Finding the biaxial strain in the (0001) plane that gives TaSi5C6 (P3m1) the wanted volume per atom

The aim is to find the biaxial strain in the (0001) plane at which TaSi5C6 (P3m1) reaches a volume per atom of 11.171 Å³, to within 0.030 Å³. We use PBE calculations, run in GPAW. The settings we can compute are limited to 0, +1, +2 and +3 %.

The first run, at +3 %, gives 11.758 Å³.
So far the result is too high. We know that stretching a crystal usually gives it more volume, and that points the search toward +1 %. The run with +1 % gave 11.376 Å³.
A straight line through the last two runs reaches the target at about −0.1 %. The nearest available setting is 0 %, which gives 11.186 Å³.
That falls within the tolerance, which finishes the search after three runs.